We seek the pressure at which Rb6BiAs (P4/mmm) has a mean nearest-neighbour distance of 3.6719 Å, within 0.0200 Å. The answer comes from PET-OMat-S calculations in UPET 0.3.1. The calculations can be done at 0, 1.5, 3, 4.5 and 6 GPa only.

The first run, at 0 GPa, gives 3.8259 Å. The value so far is too high. It is known that pressure usually brings the atoms closer together. The next run therefore used 1.5 GPa and gave 3.6788 Å. The value falls within the tolerance. The search took two runs in all.